We search 11 crystals of space group P3m1 for a minimum direct gap of 5.09 eV within 0.07 eV, running PBE0 in PySCF on one candidate after another. The structures are relaxed with PBEsol first and then used as they are.

The mean atomic mass is known beforehand for each candidate:

```
candidate  mean atomic mass (u)
LiGaS2                       35
Al2SbAs                      63
GaInAs2                      84
YGaN2                        47
ScBiO3                       60
Si5Ge3                       45
ScAl3N4                      23
LiAlS2                       25
ZnCdHgS3                     79
YInN2                        58
Ga2AsP                       61
```

Among crystals of space group P3m1, those with a higher mean atomic mass mostly have a smaller minimum direct gap, according to earlier results. We use this to choose the next candidate. The search begins with YGaN2. Its minimum direct gap comes out at 2.96 eV. To raise the value, we pick a crystal with a lower mean atomic mass, ScAl3N4 at 23 u. It gives 5.10 eV. That result matches the target within the tolerance, and this crystal is the one the search looks for.